This section determines the biaxial strain in the (001) plane that brings the density of Cd6SeS5 (Cm) to 4.663 g/cm³ within 0.005 g/cm³. The calculations use MACE-MPA-0 in MACE. The calculations cover only the settings 0, +1, +2 and +3 %.

A first calculation at 0 % returns 4.695 g/cm³.
The value so far is too high. Since stretching a crystal usually lowers its density, the next run moves to +1 %, which gives 4.661 g/cm³.
This meets the target 4.663 g/cm³ within the tolerance and ends the search after two runs.
To reach exactly 4.663 g/cm³, interpolation between the runs suggests about +0.94 %.